We search among 10 crystals that contain silicon for one with an effective hole mass of 0.5 mₑ. A difference of 0.1 mₑ is allowed. Each candidate is calculated in turn with PBE in Quantum ESPRESSO. The atomic positions and cells had been relaxed with PBEsol before these runs.

The table shows the band gap for each candidate. These values come from earlier calculations.

| candidate | structure | band gap (eV) |
|---|---|---|
| Si2N2O | Cmc2_1 | 5.068 |
| Si3Ge5 | R3m | 0.524 |
| ZrSi4GeN8 | Pm | 2.592 |
| ZrHf2SiO8 | I-4m2 | 4.251 |
| Y2SiGeO7 | Cm | 4.617 |
| Si3CO8 | C2 | 5.957 |
| SiC | zinc blende | 1.363 |
| Si4GeSn | Imm2 | 0.298 |
| ZrSiO4 | I4_1/amd | 4.760 |
| Ti3SiO8 | P2/m | 1.546 |

We choose the next candidate with a rule from earlier results. For crystals that contain silicon, the effective hole mass is mostly larger when the band gap is larger. The search begins with Y2SiGeO7, which gives 3.0 mₑ. This lies above the target. So we move to a smaller band gap. Si4GeSn has 0.298 eV and gives 0.2 mₑ. Linear estimate puts the band gap at about 0.761 eV, so Si3Ge5 (0.524 eV) is next. It gives 0.1 mₑ. The result for Si3Ge5 moved away from the target, against the rule of thumb. So the band gap is not all that counts. We continue the search. With the value too low, SiC is chosen next for its larger band gap of 1.363 eV. The calculation returns 0.5 mₑ. SiC meets the target with 0.5 mₑ. The search took four runs.